A chosen density sought among crystals of space group P-3m1

Calculations with PET-MAD-S 1.6 in UPET, one candidate at a time, look for a density of 17.163 g/cm³ within 0.400 g/cm³ among 16 crystals of space group P-3m1. Each candidate with its mean atomic mass, known beforehand:

```
candidate  mean atomic mass (u)
Cs2ZrF6                   52.34
Bi2O3                     93.19
Ti2Mo                     63.89
Cu2Pt                    107.39
Y2O3                      45.16
Ta2SnPbS4                102.01
TiAlMoC                   45.70
CrRe2                    141.47
Al6CuPt2                  68.40
Sc2InN3                   41.13
ZnPtSn2                  124.47
TaAl5                     52.64
CaBe2Sb2                  60.32
Y2InN3                    55.78
Mg3As2                    44.55
BaCd2Sb2                 121.13
```

Previous results for crystals of space group P-3m1 mostly pair a higher mean atomic mass with a higher density, and candidates are chosen accordingly.

Starting with Sc2InN3: density 5.839 g/cm³.

Since the result falls short, the next pick has a higher mean atomic mass: CrRe2 at 141.47 u, yielding 16.960 g/cm³.

Close enough to 17.163 g/cm³, so this is the crystal sought.